**Crystals that contain yttrium: selection by band gap**

The aim is to find which of 12 crystals that contain yttrium has a band gap of 0.815 eV, within 0.100 eV. The band gap is calculated with PBE in Quantum ESPRESSO, one candidate at a time.

The table below lists the mean nearest-neighbour distance of each candidate, taken from earlier calculations.

| candidate | structure | mean nearest-neighbour distance (Å) |
|---|---|---|
| Y6GaInN8 | C2/m | 2.379 |
| Y2ZrHgO6 | P2_1/c | 2.101 |
| Y2Zn4CoPb4 | Pmm2 | 2.884 |
| YSc2InN4 | R3m | 2.308 |
| YTl3 | Cu3Au type | 3.372 |
| Ba2YNbO6 | Fm-3m | 2.234 |
| LaYSc2O6 | P3m1 | 2.181 |
| YSn3 | Cu3Au type | 3.341 |
| YNbSi4 | Amm2 | 2.575 |
| YAl2InN4 | P-42m | 2.014 |
| LaY5O9 | Cm | 2.271 |
| RbYV2O6 | P4/mmm | 2.072 |

The choice is guided by earlier results for crystals that contain yttrium, in which a larger mean nearest-neighbour distance was mostly accompanied by a smaller band gap. The first candidate is YNbSi4, whose band gap comes out as 0.000 eV. The result lies below the target, so the search turns to LaY5O9, whose mean nearest-neighbour distance of 2.271 Å is smaller. Its calculated value is 3.896 eV. A straight line through the last two results places the target at a mean nearest-neighbour distance of about 2.511 Å. Of the remaining candidates, Y6GaInN8 comes nearest, with 2.379 Å, and it gives 0.879 eV. Since this result is within the tolerance of the target value, the search among the candidates is complete.